At what isotropic strain does the volume per atom of TiC (rock salt) come to 9.85 Å³, within 0.06 Å³? This is settled by calculations with the unnamed plane-wave code using PBE. Calculations are available only at -3, -2.5, -2, -1.5, -1, 0, +0.5, +1, +1.5, +2.5 and +3 %, so the answer has to be drawn from these settings.

The first run, at 0 %, gives 10.17 Å³.

The result so far was too high, and since a stretched lattice has more volume per atom, the next run used -2 %, which gave 9.57 Å³.

A straight line through the last two runs reaches the target at about -1.07 %, and the nearest available setting, -1 %, gives 9.87 Å³.

The result is therefore close enough to the target, and the search concluded after three runs.

The runs described above are collected in the following table in the order in which they were carried out.

```
strain (%)	volume per atom (Å³)
0	10.17
-2	9.57
-1	9.87
```